Finding the strain along [010] under uniaxial stress at which Al3As2P (Imm2) has the desired band gap

At what strain along [010] under uniaxial stress does the band gap of Al3As2P (Imm2) reach 2.007 eV, within 0.005 eV? This is determined by calculations with HSE06@PBE in GPAW. The structures used were those relaxed previously with PBEsol, a separate method. Runs may be made at -1.5, -1, -0.5 and 0 %. No other settings are possible.

The initial run at 0 % gives a value of 2.099 eV. Since the first run was made at an extreme setting and returned a value that was too high, the search can continue in one direction only. The next run used −1 % and gave 2.050 eV. A linear estimate through the two latest runs gives about −1.88 %. The run at the nearest setting, −1.5 %, yields 2.004 eV. The target is reached at −1.5 %, where the value is 2.004 eV.